**A target density among crystals with the antifluorite structure**

Which of 10 crystals with the antifluorite structure has a density of 7.78 g/cm³, within 0.20 g/cm³? The density is calculated for one candidate at a time, with PBE in VASP.

Each candidate's mean atomic mass is known beforehand, as listed below.

\begin{tabular}{lr}
\hline
candidate & mean atomic mass (u) \\
\hline
Pb2C & 142 \\
Zn2Ir & 108 \\
Pb2As & 163 \\
Si2Sn & 58 \\
Be2C & 10 \\
Cd2C & 79 \\
Y2Os & 123 \\
B2Te & 50 \\
Sn2As & 104 \\
Ge2As & 73 \\
\hline
\end{tabular}

The search was guided by earlier results for crystals with the antifluorite structure. In these, the density is mostly higher where the mean atomic mass is higher. The first candidate is Zn2Ir. Its density is 10.36 g/cm³. This is too high. A crystal with a lower mean atomic mass is next. This is Si2Sn, with a mean atomic mass of 58 u. It gives 4.09 g/cm³. A straight line through the two latest results points to a mean atomic mass near 87 u. Cd2C has a mean atomic mass of 79 u, the closest among those left. The result is 7.72 g/cm³. This is the crystal that was looked for. No further crystals were checked.